The aim is to identify, among 13 crystals of space group P6_3mc that contain carbon, one with a mean nearest-neighbour distance of 2.17 Å within 0.02 Å, and to this end the candidates are calculated one at a time with PBEsol in GPAW.

Each candidate's mean atomic mass is available beforehand and is given in the following table.

| candidate | mean atomic mass (u) |
|---|---|
| ScTaInC | 88 |
| ZrSiC2 | 36 |
| HfC | 95 |
| Si4GeC3 | 28 |
| SnC | 65 |
| VInC2 | 47 |
| TiTaAlC | 67 |
| CrRuCN | 45 |
| NbBC2 | 32 |
| GeSn3C2 | 75 |
| SiC | 20 |
| VSiC2 | 26 |
| GeC | 42 |

For crystals of space group P6_3mc that contain carbon, earlier results indicate that a higher mean atomic mass mostly comes with a larger mean nearest-neighbour distance. This relation is used to direct the search.

The first crystal calculated is VInC2, which gives 1.95 Å.

The result lies below the target, so the next candidate should have a higher mean atomic mass. This is GeSn3C2, whose mean atomic mass is 75 u, and it yields 2.26 Å.

A linear estimate from the two latest results gives a mean atomic mass of about 67 u for the target, and TiTaAlC, which at 67 u comes nearest among the remaining crystals, gives 2.30 Å.

Against the rule of thumb, TiTaAlC takes the value further from the target, so the mean atomic mass evidently does not decide the outcome on its own. The search goes on from here. With the value too high, the next choice is SnC, which has a lower mean atomic mass of 65 u and gives 2.17 Å.

With this result, the crystal in question is identified as the one that was sought, after four runs in total.